### Finding the biaxial strain in the (010) plane that gives NiPdSi2 (Pmn2_1) the wanted mean nearest-neighbour distance

The target was a mean nearest-neighbour distance of 2.346 Å for NiPdSi2 (Pmn2_1), with a tolerance of 0.001 Å, and the setting to find was the biaxial strain in the (010) plane. All runs used PET-MAD-S 1.6 in UPET 0.3.1. Runs were possible at -1, 0, +1 and +2 % and at no other settings.

At -1 %, the first result was 2.330 Å. Since stretching a crystal usually moves its atoms apart and the current value was too low, the next run went to 0 %. That run gave 2.338 Å. From a linear estimate based on the last two runs, the target lay at about +1.0 %. I used +1 %, the nearest setting available, and got 2.346 Å. Since that was close enough to 2.346 Å, no further runs were needed.